Which of 15 crystals that contain niobium has a formation energy of -0.3985 eV/atom, within 0.0900 eV/atom? The formation energy was calculated for one candidate at a time with PBEsol in VASP.

For each candidate, the volume per atom has already been calculated. These values are collected below.

```json
[
  {"candidate": "LiNbF3", "structure": "R-3", "volume per atom (Å³)": 10.5},
  {"candidate": "Ti2NbVPdSi3", "structure": "Pmmm", "volume per atom (Å³)": 14.1},
  {"candidate": "TaNb2PO10", "structure": "P4mm", "volume per atom (Å³)": 16.6},
  {"candidate": "NbIrRu2", "structure": "P4/mmm", "volume per atom (Å³)": 14.4},
  {"candidate": "TaNb2WO8", "structure": "P-1", "volume per atom (Å³)": 11.5},
  {"candidate": "NbAgP2", "structure": "R-3m", "volume per atom (Å³)": 16.4},
  {"candidate": "Hf3NbC4", "structure": "Pm-3m", "volume per atom (Å³)": 11.9},
  {"candidate": "Li2NbPO6", "structure": "R3", "volume per atom (Å³)": 9.5},
  {"candidate": "NbVO4", "structure": "P-42_1m", "volume per atom (Å³)": 10.8},
  {"candidate": "TiNbAlO6", "structure": "P4_2nm", "volume per atom (Å³)": 10.3},
  {"candidate": "Ta3NbRh12", "structure": "Im-3m", "volume per atom (Å³)": 14.2},
  {"candidate": "NbSb3O10", "structure": "Cm", "volume per atom (Å³)": 14.0},
  {"candidate": "ZrNbNi2", "structure": "Pm", "volume per atom (Å³)": 15.1},
  {"candidate": "TiNbVWO8", "structure": "Pm", "volume per atom (Å³)": 10.8},
  {"candidate": "HfNb3N4", "structure": "P-6m2", "volume per atom (Å³)": 10.6}
]
```

The selection is guided by earlier results for crystals that contain niobium: in these, a larger volume per atom mostly goes with a higher formation energy.

Starting with Ta3NbRh12, the result is -0.6000 eV/atom. The value lies below the target. NbIrRu2, whose volume per atom is larger at 14.4 Å³, is therefore calculated next and gives -0.3372 eV/atom. The result falls within the tolerance, so this crystal is the one that was looked for, and the search ends after two runs.